**Selecting by formation energy from a set of crystals of space group C2/m**

Among 15 crystals of space group C2/m, one with a formation energy of -0.9143 eV/atom, within 0.1000 eV/atom, is to be found. Candidates are calculated one by one with LDA in VASP 6.6.1. For each candidate, the mean nearest-neighbour distance is available from earlier calculations, as listed here.

| candidate | mean nearest-neighbour distance (Å) |
|---|---|
| ZrHfCo2Ni2Si4 | 2.3365 |
| TaMo7 | 2.7004 |
| CsRb4 | 4.6352 |
| Li2TaNbO6 | 1.9675 |
| ScInN2 | 2.2290 |
| HfGe3O8 | 1.8968 |
| Ni2Pt2W | 2.5674 |
| Ti2TaNbSe8 | 2.5046 |
| TaNbV2S8 | 2.3241 |
| Al5Tl2 | 2.7835 |
| Hf2CN | 2.2348 |
| Li3Ni2SbO6 | 2.0233 |
| Nb6C5 | 2.1268 |
| LaScO3 | 2.0933 |
| La2AlBiO6 | 2.0421 |

Among crystals of space group C2/m, a larger mean nearest-neighbour distance mostly goes with a higher formation energy, according to earlier results. This helps us choose the next candidate.

We start with Hf2CN. The calculation gives -1.5099 eV/atom.

We are below the target, so we move to Ni2Pt2W, with a larger mean nearest-neighbour distance of 2.5674 Å. Its result is -0.2567 eV/atom.

The linear estimate from the last two results is a mean nearest-neighbour distance of about 2.3929 Å. We take ZrHfCo2Ni2Si4, whose mean nearest-neighbour distance of 2.3365 Å is nearest, and obtain -0.8691 eV/atom.

That matches the target of -0.9143 eV/atom, and the search is complete.